Out of 8 crystals of space group I4/mmm, we want the one with a Fermi velocity of 3.2 ×10⁵ m/s within 0.2 ×10⁵ m/s. The Fermi velocity comes from PBE calculations in VASP, done candidate by candidate.

Before starting, it helps to have the volume per atom of each candidate at hand. These values come from earlier calculations:

| candidate | volume per atom (Å³) |
|---|---|
| Pt2Si | 15.794 |
| CuPt2 | 14.445 |
| Cu2Rh | 12.812 |
| TaNi2 | 13.264 |
| CoIrRu2 | 13.181 |
| NbW2 | 16.701 |
| TaNbRu2 | 15.972 |
| NiCu2Pt | 12.690 |

Earlier results for crystals of space group I4/mmm show that those with a larger volume per atom mostly have a higher Fermi velocity. We use this to guide the choice among the candidates. For Pt2Si, the first candidate, the Fermi velocity is 10.4 ×10⁵ m/s. To bring the value down we choose a smaller volume per atom: NiCu2Pt has 12.690 Å³ and gives 3.1 ×10⁵ m/s. The result lies within the tolerance, so this crystal is the one we wanted.